## Selection of a crystal by ionisation energy from films with (110) faces

This search looked for an ionisation energy of 5.405 eV, within 0.070 eV, among 8 films with (110) faces. The ionisation energy was computed candidate by candidate with PBEsol in GPAW 26.7.0 with local orbitals. The calculations used structures relaxed beforehand with r2SCAN.

The table below records the band gap of each candidate, taken from earlier calculations.

```
candidate	crystal structure	film	band gap (eV)
Ta2O5(110)	C2/c	9.1 Å	2.89
BAs(110)	zinc blende	8.4 Å	0.46
Ba2YNbO6(110)	Fm-3m	9.0 Å	2.21
SnPbTe2(110)	P4/mmm	12.7 Å	0.75
SiO2(110)	C222_1	4.4 Å	6.08
SiGe(110)	zinc blende	3.9 Å, H-capped	2.20
CdGeP2(110)	I-42d	4.0 Å	1.19
MgGeP2(110)	I-42d	8.2 Å	1.02
```

The choice of candidates followed a trend seen in earlier results for films with (110) faces: where the band gap was larger, the ionisation energy was mostly higher as well. For CdGeP2(110), the first candidate, the result was 5.562 eV. Above target, so the search moved to a smaller band gap: MgGeP2(110) (1.02 eV) gave 5.375 eV. This was the crystal sought, and the search for 5.405 eV ended after two runs.